At which share of In replaced by Al does the formation energy of ScInN2 (C2/m) come to −0.901 eV/atom, within 0.040 eV/atom? Calculations with PET-OMat-S, run in UPET 0.3.1, are used to answer this. The available settings are limited to 0, 33.3, 66.7 and 100 %.

The search begins at 0 %, which gives −0.806 eV/atom. An extreme setting was used first and produced a result above the target. Only one side of the range is left to search. 33.3 % gave −1.019 eV/atom. The results of 0 % and 33.3 %, two neighbouring settings, lie on either side of −0.901 eV/atom. Neither is within the tolerance, so no setting is found. The nearer result is that of 0 %, −0.806 eV/atom. Interpolating linearly gives an estimate of about 15 %.